We look for the pressure at which ZrGeO4 (I-4m2) has a density of 5.22 g/cm³, within 0.01 g/cm³. The runs use PBEsol in VASP. Calculations exist for 0, 2, 4, 6 and 8 GPa and for no other settings.

First run: 0 GPa, giving 5.06 g/cm³. The value so far is too low. Since pressure raises the density, the next setting is 4 GPa. It gives 5.17 g/cm³.

A linear estimate from the last two runs points to about 5.8 GPa. We run the nearest setting, 6 GPa, and get 5.22 g/cm³. That is close enough to 5.22 g/cm³. The search stops after three runs.